## Finding the number of layers that gives MoTeSe (P-3m1) a prescribed minimum direct gap

The minimum direct gap of MoTeSe (P-3m1) is to be brought to 1.238 eV, with a tolerance of 0.001 eV, by varying the number of layers. All values are obtained from vdW-DF-cx calculations in SIESTA. It is assumed that runs are possible at 1, 2, 3 and 4 layers and at no other settings.

The first run, at 3 layers, gives 1.241 eV. The value exceeds the target, but one run does not show which way to go. A further run at 2 layers is made, and 1.291 eV is obtained.

The last step went the wrong way, so the setting is moved to the other side, to 4 layers. This gives 1.238 eV. The target of 1.238 eV is thus met within the tolerance, and the search is complete after three runs.